**Selecting among films with (11-20) faces by ionisation energy**

The aim here is to find which of 14 films with (11-20) faces has an ionisation energy of 4.385 eV within 0.050 eV, calculating the ionisation energy with PBE in GPAW 26.7.0 for one candidate at a time. For each candidate, the band gap is already known from previous calculations and is shown below.

```
candidate          crystal structure    film  band gap (eV)
Ga2SbAs(11-20)                  P3m1   6.3 Å          0.540
GaBSb2(11-20)                    R3m   4.1 Å          0.907
Li2NbSbO6(11-20)                 R-3  10.4 Å          1.988
Al3SbAsP(11-20)                 P3m1   8.2 Å          0.936
CdHgTeS(11-20)                   R3m   4.4 Å          1.707
SiGe6C(11-20)                   P3m1   3.9 Å          0.501
Ga2InSbAs2(11-20)               P3m1   4.3 Å          1.310
MgZnO2(11-20)                   R-3m   4.6 Å          0.238
GaCuAsBr(11-20)                  R3m   6.1 Å          1.017
Li4CdP2(11-20)                  R-3m   4.4 Å          1.360
In3Sb2P(11-20)                  P3m1   9.1 Å          0.786
ZnCdTe2(11-20)                   R3m   4.5 Å          2.097
Cd2TeS(11-20)                    R3m   4.4 Å          2.030
InAlN2(11-20)                   P3m1   8.3 Å          0.932
```

The choice of candidates was guided by a trend seen earlier for films with (11-20) faces: where the band gap is larger, the ionisation energy is mostly higher as well. Li2NbSbO6(11-20) is taken first, and its ionisation energy comes to 7.089 eV. Since the result lies above the target, the next candidate has a smaller band gap. It is MgZnO2(11-20), at 0.238 eV, and it gives 4.356 eV. This crystal meets the target within the tolerance and ends the search.